# Dependence of the lattice parameter c of AlGa2AsN4 (P-4m2) on pressure

Calculations with LDA in the unnamed code are used to identify the pressure that brings the lattice parameter c of AlGa2AsN4 (P-4m2) to 9.223 Å, within 0.006 Å. For this purpose, computations are limited to the values 0, 3, 6, 9 and 12 GPa.

An initial calculation at 0 GPa yields 9.291 Å. It is known that pressure usually shortens the lattice parameters. As the value at this stage is too high, the search proceeds to 6 GPa, which gives 9.225 Å. This result meets the target of 9.223 Å: at 6 GPa, the value is 9.225 Å. The search required two runs in total.